# Ga2TeSe2 (I4_1md): setting the maximum zone-centre vibration frequency by varying the share of Se replaced by S

At which share of Se replaced by S does the maximum zone-centre vibration frequency of Ga2TeSe2 (I4_1md) come to 370.9 cm⁻¹, within 3.0 cm⁻¹? This was determined from PBEsol calculations in the unnamed plane-wave code. It should be kept in mind that calculations are possible at 0, 25, 50, 75 and 100 % and at no other settings.

The initial run was done at 75 % and yields 363.4 cm⁻¹.

The value is below the target. Since a single run does not show which way to go, a second one was made at 50 %, giving 351.5 cm⁻¹.

A linear estimate from the last two runs puts the target at about 91 %. The closest setting available, 100 %, was used and gives 376.5 cm⁻¹.

No available setting reaches the target of 370.9 cm⁻¹ within tolerance. It is bracketed by the neighbouring settings 75 % and 100 %, of which 100 % is closer, with 376.5 cm⁻¹. From a straight line between the two results, the target would be met at about 89 %.